Candidates from a set of 11 crystals that contain gallium are calculated in turn, with RPBE+D3 in GPAW, until one has a minimum direct gap within 0.1 eV of 3.6 eV. The crystal structures were relaxed beforehand with PBE.

The candidates and their known mean atomic masses are listed here.

| candidate | structure | mean atomic mass (u) |
|---|---|---|
| Ga2AsP | Cm | 61.3 |
| LaGaO3 | cubic perovskite | 51.3 |
| AlGa2InO6 | R3 | 37.7 |
| AlGaInP3 | P3m1 | 50.7 |
| Al2GaSb3 | P3m1 | 81.5 |
| Mg2Ga2O5 | P2_1/m | 29.8 |
| AlGa3Se6 | Cm | 71.0 |
| Al2GaIn3Cu6O12 | P-31m | 43.4 |
| GaBiO4 | P3_121 | 57.1 |
| Al5GaN6 | P31m | 24.1 |
| AlGa2P3 | P6_3mc | 43.2 |

The choice is guided by earlier results for crystals that contain gallium. In these, a higher mean atomic mass mostly accompanies a smaller minimum direct gap.

The search starts with Ga2AsP, which gives 0.9 eV. The value lies below the target. Next comes Al5GaN6, which has a lower mean atomic mass, namely 24.1 u, and gives 3.7 eV. The result matches the target of 3.6 eV within the tolerance. This crystal is the one looked for.